Which of 11 films that contain magnesium has an electron affinity of 2.427 eV, within 0.070 eV? Calculations with revTPSS in VASP 6.6.1 answer this, one candidate at a time. The geometries on which these values rest were obtained earlier by relaxation with PBE. As a starting point, the following table lists the band gap for each candidate, as known from earlier calculations.

| candidate | crystal structure | film | band gap (eV) |
|---|---|---|---|
| MgZnO2(100) | Pmmn | 7.6 Å | 0.56 |
| MgSnP2(110) | I-42d | 4.2 Å | 1.66 |
| Mg2SeS(11-20) | P3m1 | 10.4 Å | 3.31 |
| CaMg2Bi2(11-20) | – | 10 Å, Bi at the surface | 0.77 |
| MgO(001) | Pm-3n | 9.4 Å | 0.86 |
| MgSnN2(11-20) | P3m1 | 8.6 Å | 0.27 |
| MgScGaO4(11-20) | R3m | 8.3 Å | 3.17 |
| Mg4CdS5(11-20) | R3m | 4.1 Å | 3.39 |
| MgF2(001) | rutile | 4.6 Å | 5.94 |
| MgCO3(110) | Pnma | 4.7 Å | 4.37 |
| CaMg2BiAs(11-20) | – | 10 Å, As at the surface | 0.82 |

Earlier results for films that contain magnesium show that those with a larger band gap mostly have a smaller electron affinity. This guides the choice among the candidates. The search starts with CaMg2BiAs(11-20), and the result is 3.068 eV. This is too high, so a crystal with a larger band gap comes next: MgSnP2(110), whose band gap is 1.66 eV. It gives 4.091 eV. The result for MgSnP2(110) departs from the target, against the rule of thumb, which makes clear that the band gap is not all that counts. The search proceeds nonetheless. As the last result is too high, we move to MgF2(001), whose band gap is larger at 5.94 eV, and obtain 1.651 eV. The last two results, read as a straight line, place the target at a band gap of about 4.58 eV. This points to MgCO3(110), the nearest of the remaining candidates at 4.37 eV, which gives 2.399 eV. This is the crystal that was sought, and the search ends here.